The aim is to set the biaxial strain in the (0001) plane so that Mo4Se7S (P3m1) reaches a band gap of 0.78 eV, to within 0.01 eV. Calculations with r2SCAN in VASP 6.6.1 are used for this. Structural relaxation was done first, with PBE+D3(BJ), not with the method used for the values here. Only a fixed set of settings is allowed: -3.6, -2.4, -1.2 and 0 %.

We start at 0 %. The result is 0.69 eV. Starting at an extreme setting gave a value that was too low. Only one direction is now open. The next run uses -1.2 % and returns 0.74 eV. Fit a straight line to the last two points. It meets the target at about -2.2 %. So the next run is at -2.4 %, the nearest setting, and gives 0.78 eV. That lies within the tolerance. The search is complete after three runs.